Matching a required maximum zone-centre phonon frequency without LO shift across crystals that contain scandium

We sought to identify which of 11 crystals that contain scandium has a maximum zone-centre phonon frequency without LO shift of 193.0 cm⁻¹, to within 20.0 cm⁻¹, by calculating the maximum zone-centre phonon frequency without LO shift of one candidate at a time with SevenNet-l3i5 in SevenNet 0.13.0.

Prior calculations have established the volume per atom of all the candidates, and we summarise them as follows.

```
candidate,structure,volume per atom (Å³)
Sc2ZnO4,spinel,12.19
LaSc2BiO6,P4/mmm,13.67
LuScTa2O8,P2,12.34
ScSbTe3,Immm,31.22
Sc2GaInO6,P-6m2,12.38
Mg2ScGa3O8,R-3m,11.15
ScZr2AuO6,I-42m,13.04
LaScAl2O6,Fm-3m,10.42
ScV2BrN2,P-6m2,13.85
ScGa3O6,R3,10.54
MgSc3O,Pm-3m,18.04
```

The selection relied on a trend seen in earlier results for crystals that contain scandium, in which a larger volume per atom usually accompanies a lower maximum zone-centre phonon frequency without LO shift.

1. The first candidate, LuScTa2O8, gave a maximum zone-centre phonon frequency without LO shift of 796.6 cm⁻¹.
2. The result lies above the target. The next candidate, ScSbTe3, has a larger volume per atom (31.22 Å³) and gave 194.2 cm⁻¹.

This crystal thus satisfies the target of 193.0 cm⁻¹ and concludes the search.